Among 16 crystals that contain magnesium, I look for one with a minimum direct gap of 2.601 eV, allowing 0.100 eV either way. Each candidate is calculated separately with r2SCAN in VASP 6.6.1. The crystal structures used here had already been relaxed with PBEsol. I do not need to calculate the mean atomic mass. It is known for all candidates and listed here.

```
candidate     structure  mean atomic mass (u)
MgZnO2           P4/mmm                    30
Mg2ZrHfO6        P4/mmm                    41
MgZn2Se3          I-4m2                    65
MgZn3HgS5           R3m                    58
Mg2TiSiO6            R3                    22
MgWO4              P2/c                    45
MgZnTe2             R3m                    86
MgAl2GeN4           I-4                    26
Mg2Sc2AlGaO8         Pm                    26
Mg4Sb2O          I4/mmm                    51
CaMgC2O6            R-3                    18
MgHgS2              R3m                    72
MgZn5O6              R3                    37
LaYMgO4            I4mm                    45
MgPb2SeS2          P3m1                    97
MgZnO2            I-42d                    30
```

Earlier results on crystals that contain magnesium link a higher mean atomic mass to a smaller minimum direct gap in most cases, and I rely on that when picking candidates. I begin the search with MgZn5O6 and obtain a minimum direct gap of 1.652 eV. The value falls short of the target, so I move to Mg2TiSiO6, whose mean atomic mass of 22 u is lower. The calculation gives 3.950 eV. To bring the value down, I go to a crystal with a higher mean atomic mass: MgZnO2 (I-42d) (30 u). It gives 2.554 eV. So this is the crystal the search was after, and I stop here.